Out of 11 crystals that contain yttrium, we want one whose volume per atom comes to 27.24 Å³, with a tolerance of 0.60 Å³. The volume per atom is computed with SevenNet-0 in SevenNet 0.13.0, one candidate after another. For every candidate, the mean atomic mass is known beforehand and listed here.

```
candidate    structure  mean atomic mass (u)
LaYSc2O6           R32                 41.37
Y5Ge3         P6_3/mcm                 82.80
YVCoCu            Amm2                 65.58
LuYMgO4           I4mm                 50.31
YCu3Se3            R-3                 73.78
YNi2       cubic Laves                 68.76
YO           rock salt                 52.45
YSn2              Cmce                108.78
YAg2AuCl6        Fm-3m                 71.43
YFeSi           P4/nmm                 57.61
Y3ScCu4          Im-3m                 70.73
```

For crystals that contain yttrium, earlier results suggest that the mean atomic mass and the volume per atom rise together: a higher mean atomic mass mostly means a larger volume per atom. The choice of candidate follows this rule. First we calculate Y3ScCu4 and get 20.07 Å³. The value is below the target, so we go to a higher mean atomic mass. Y5Ge3, with 82.80 u, gives 25.46 Å³. We are below the target. The next crystal, YSn2, has a higher mean atomic mass (108.78 u) and gives 27.36 Å³. That matches the target within the tolerance, and the search ends with this crystal.